At which biaxial strain in the (0001) plane does the strain normal to the plane of Hf2SeS3 (P3m1) reach −1.340 %, within 0.100 %? Calculations with PBE+D3(BJ) in GPAW 26.7.0 are used to find it. Only the settings -3, -1.5, +1.5 and +3 % are available for runs.

The search begins at −1.5 %, which gives 0.564 %.
The current value is too high. Since a crystal that is stretched in a plane usually gets thinner across it, the next run uses +3 %, which gives −1.316 %.
That meets the target of −1.340 %. Search complete.